To find the share of Fe replaced by Pd at which Fe (bcc) attains a density of states near the Fermi level of 0.837 states/eV per atom, within 0.040 states/eV per atom, we performed a series of OFR2 calculations with VASP. Prior to these calculations, the crystal structures were relaxed with r2SCAN. Since runs are possible only at 0, 3.12, 6.25 and 12.5 %, the answer is restricted to these values.

We began at 0 %, where the calculation yields 1.087 states/eV per atom. With the first run at the edge of the range giving too high a value, the search could continue in one direction only, and the run at 6.25 % then gave 0.908 states/eV per atom. Because the value moved towards the target but fell short, we went on to 12.5 %, where the calculation yields 0.720 states/eV per atom. The search ended without a suitable setting. The results for the neighbouring settings 6.25 % and 12.5 % bracket the target of 0.837 states/eV per atom, but neither lies within the tolerance. The closer of the two is 6.25 %, at 0.908 states/eV per atom, and linear interpolation between them places the target at about 8.6 %.